Problem: at which pressure does the change in volume per atom of Ti3Mo2C2N3 (R3m) reach -1.55 %, to within 0.20 %? This is answered by calculations with PET-OMat-S in UPET 0.3.1. Calculations can only be run at the following settings: 4, 8, 12 and 16 GPa.

Starting at 12 GPa, the calculation gives -3.82 %. The result is too low. To find the direction a second run is needed: at 16 GPa it gives -4.92 %. A straight line through the last two runs reaches the target at about 3.7 GPa. The nearest available setting is 4 GPa, which gives -1.42 %. That is close enough to the target, so we stop here.